Starting from 10 crystals of space group Pm-3m, candidates were calculated one by one with PBE in VASP to find one with a density of 4.7 g/cm³, within 0.2 g/cm³.

The mean atomic mass of every candidate was already known and is listed below.

| candidate | mean atomic mass (u) |
|---|---|
| Li4Si | 11 |
| MoH6 | 15 |
| Ba4Er | 143 |
| RbCo3Ag | 74 |
| CdCu3Mo | 80 |
| PdGe3F4 | 50 |
| Na4Ca3 | 30 |
| MgTi3O4 | 29 |
| SiAs4 | 66 |
| Ga3Ir2 | 119 |

Candidates were chosen using a trend seen in earlier results for crystals of space group Pm-3m, where a higher mean atomic mass mostly came with a higher density.

The search started from PdGe3F4, which gave 5.2 g/cm³. Since the value was too high, MgTi3O4 was calculated next, as its mean atomic mass of 29 u was lower. The result was 4.8 g/cm³. This crystal met the target of 4.7 g/cm³ and was therefore the one sought.